Calculations with LDA in VASP 6.6.1 are used to search 14 crystals of three elements for one with a minimum direct gap of 2.629 eV, within 0.100 eV. Only one candidate is calculated at a time. The calculations were performed on structures previously relaxed with PBEsol.

Below, each candidate is listed together with its known mean atomic mass.

\begin{tabular}{lr}
\hline
candidate & mean atomic mass (u) \\
\hline
Cd4GeS6 (Cc) & 65 \\
Al6As5P (Cm) & 47 \\
Ta2Zn2O7 (Fd-3m) & 55 \\
AlCuO2 (P6\_3/mmc) & 31 \\
Na4SnS4 (P-42\_1c) & 38 \\
ZrGeO4 (C2/m) & 38 \\
Ge3CO8 (C2) & 30 \\
ScAgSe2 (R3m) & 78 \\
Ba2In2O5 (Ima2) & 65 \\
GaAl3As4 (Amm2) & 56 \\
Mg2Pd3O8 (P6\_3mc) & 38 \\
AlPO4 (P2\_1) & 20 \\
Ca2Ta2O7 (Fd-3m) & 50 \\
GeSn6C5 (R3) & 70 \\
\hline
\end{tabular}

Earlier results for crystals of three elements show that those with a higher mean atomic mass mostly have a smaller minimum direct gap. This is used to guide the choice of the next candidate. A first calculation is made for GeSn6C5, giving 0.193 eV. This is too low, so a crystal with a lower mean atomic mass is taken next: Na4SnS4, whose mean atomic mass is 38 u. It gives 1.939 eV. Since the result falls short of the target, the next candidate should have a lower mean atomic mass. AlCuO2 is chosen (31 u), and 2.565 eV is obtained. Since the target of 2.629 eV is met within the tolerance, this crystal is taken as the answer.